Runs with PBE+D3(BJ)-ATM in the unnamed plane-wave code are used to find the pressure at which RbGeIBr2 (P4/mmm) has a volume per atom of 34.0 Å³, to within 0.5 Å³. Calculations are available only at the following settings: 0, 2, 4 and 8 GPa.

Starting at 0 GPa, the result is 35.3 Å³. The next run uses 4 GPa and gives 31.1 Å³. This choice follows from the value so far being too high, since pressure lowers the volume per atom.

A straight line through the last two runs reaches the target at about 1.2 GPa. The nearest available setting is 2 GPa, which gives 32.9 Å³. Neither 0 GPa nor 2 GPa, which are neighbouring settings, gives a result within the tolerance, although the target of 34.0 Å³ lies between their values. The better of the pair is 2 GPa, giving 32.9 Å³. Interpolating linearly, the target would be met at about 1.1 GPa.